For HgS (zinc blende), the shear strain ε_xy is sought at which its energy above the undeformed crystal comes to 2.3 meV/atom, within 0.2 meV/atom, by means of PBEsol calculations performed with the unnamed code. Calculations are available only at +0.29, +0.57, +0.86, +1.14, +1.43, +1.71 and +2 %, so the answer can be given only in terms of these settings.

The first setting tried is +2 %, which gives 3.1 meV/atom. The value obtained so far is too high, and since the energy rises as the crystal is deformed further, the next run was placed at +1.14 %, which gave 1.0 meV/atom. The target is now enclosed by the runs at +1.14 % and +2 %, so the next calculation is made at +1.71 %, in between, and it returns 2.3 meV/atom. This lies within the tolerance of the target, and the search therefore ends here.